Here's the question. At what biaxial strain in the (010) plane does the strain normal to the plane of Hf2SiSnO8 (P-1) reach 0.411 %, within 0.080 %? We answer it with PBEsol calculations in VASP 6.6.1. Runs are possible at -1, -0.5, +0.5 and +1 %. That's the full list.

We start at +0.5 %. That gives -0.386 %. The last value was too low. We know a crystal that is stretched in a plane usually gets thinner across it. That tells us the side to search. -1 % is next, and it gives 0.807 %. A linear estimate from the last two runs says about -0.50 %. Closest available is -0.5 %. It gives 0.401 %. That is close enough to 0.411 %. The search is done after three runs.

To sum up, here are all the runs in the order we made them.

| strain (%) | normal strain (%) |
|---|---|
| 0.5 | -0.386 |
| -1 | 0.807 |
| -0.5 | 0.401 |